We seek the share of Te replaced by S at which ZnTe (zinc blende) has a longitudinal speed of sound of 4.850 km/s, to within 0.080 km/s, and we use PBEsol in VASP to find it. We can run the calculation only at 0, 25, 50, 75 and 100 %.

The search opens with a run at 100 %. It yields 5.448 km/s. An extreme setting starts the search, and its result exceeds the target. This leaves candidates on one side only. Among them, 50 % comes next and gives 4.384 km/s. A linear estimate from the last two runs places the target near 72 %. We run at 75 %, the closest available setting, and obtain 4.836 km/s. The value falls within the tolerance, which concludes the search.

For reference, the next table gathers all of these runs in the sequence in which they were performed.

```
share replaced (%)  longitudinal speed of sound (km/s)
100                                              5.448
50                                               4.384
75                                               4.836
```